Adjusting biaxial strain in the (001) plane to reach a chosen minimum direct gap in SiGe3O8 (Immm)

The task was to determine at which biaxial strain in the (001) plane SiGe3O8 (Immm) has a minimum direct gap of 4.858 eV to within 0.090 eV. I answered it with GLLB-SC runs in GPAW. All structures used here had first been relaxed with PBEsol. My runs are restricted to a fixed set of settings, namely -3, -1.5, 0, +1.5 and +3 %.

The first run, at 0 %, gave 4.344 eV. The value is below the target. To find the direction, I tried +1.5 %, which gave 3.890 eV.

A straight line through the last two runs reaches the target at about -1.7 %. The nearest available setting is -1.5 %, which gave 4.804 eV. The result lies within the tolerance of the target, so no further runs are needed.